**How pressure controls the density of AlGaBN3 (P3m1)**

For AlGaBN3 (P3m1), the density depends on pressure. Which value gives 4.698 g/cm³, within 0.010 g/cm³? PET-MAD-S 1.6 calculations in UPET 0.3.1 decide. Only a limited set of settings is available. It consists of 0, 4, 8 and 12 GPa.

Run one is at 0 GPa. It yields 4.483 g/cm³. We know that pressure raises the density. The current value is too low. This points to 8 GPa as the next setting. The result is 4.632 g/cm³. Next comes a linear estimate. The last two runs point to about 11.5 GPa. At 12 GPa, the closest setting, the result is 4.702 g/cm³. Close enough. The target of 4.698 g/cm³ is reached, and the search ends after three runs.